**Search over biaxial strain in the (0001) plane for a wanted minimum direct gap of ZrHfTiPb3O9 (P3m1)**

What biaxial strain in the (0001) plane brings the minimum direct gap of ZrHfTiPb3O9 (P3m1) to 2.84 eV, within 0.01 eV? This was settled by calculations with revPBE, using SIESTA 5.4.2. The answer has to be looked for among -1, 0, +1 and +2 %, since runs are possible at these settings only.

The search was started at +2 %, where 2.73 eV was obtained. Since the first run already used an extreme setting and its value came out too low, the search could only continue in one direction. The next run was made at +1 %, which gave 2.79 eV. A linear estimate from the last two runs puts the target at about +0.2 %, so the nearest setting available, 0 %, was used next. It gave 2.84 eV. With this result the target of 2.84 eV is reached within the tolerance, and the search was ended after three runs.

The runs referred to above are summarised in the following table, in the order in which they were performed.

```
strain (%)  minimum direct gap (eV)
2                              2.73
1                              2.79
0                              2.84
```